Task: find the biaxial strain in the plane normal to [001] at which the width of the top valence band of AgRhS2O8 (C2/m) reaches 0.61 eV, within 0.01 eV. Each run calculates the width of the top valence band with PBEsol in the unnamed plane-wave code. Calculations can be run at -3.39, -3.06, -1.66 and 0 % and at no other settings.

At 0 %, the first calculation gives 0.64 eV. The first run was made at an end of the range, and its value exceeds the target. This leaves settings on one side only, and -1.66 %, run next, gives 0.61 eV. The result lies within the tolerance of the target, and the search stops after two runs.